Finding the biaxial strain in the (001) plane that gives PtSi (Pnma) the wanted density

At which biaxial strain in the (001) plane does the density of PtSi (Pnma) reach 12.256 g/cm³, within 0.020 g/cm³? I answer this question with PET-OMat-S calculations in UPET. For this question, I am limited to -3.6, -2.4, -1.2 and 0 %.

At 0 % the calculation gives 12.102 g/cm³. My result is too low at this point. Since stretching a crystal usually lowers its density, the next setting should be -2.4 %. It gives 12.408 g/cm³.

Fitting a straight line through the two latest runs, I estimate -1.2 %. At -1.2 %, the closest setting available, the value is 12.259 g/cm³. With this I have reached 12.256 g/cm³ within the tolerance, after three runs in all.